The aim is the biaxial strain in the (110) plane at which MgO (rock salt) has a minimum direct gap of 8.23 eV, to within 0.05 eV. Calculations use DD-r2SCANH in VASP. The crystal structures were relaxed beforehand with r2SCAN. The available settings are 0, +1.2, +2.4 and +3.6 %. No other setting can be run.

A first run at +3.6 % yields 7.60 eV.

The search began at the limit of the available settings, and the result there was too low. With only one direction left open, the next run took +2.4 % and returned 7.91 eV.

By a straight line through the last two runs, the target lies at about +1.2 %. Taking the nearest setting, +1.2 %, the result is 8.20 eV.

Since the result is within the tolerance, the search ends.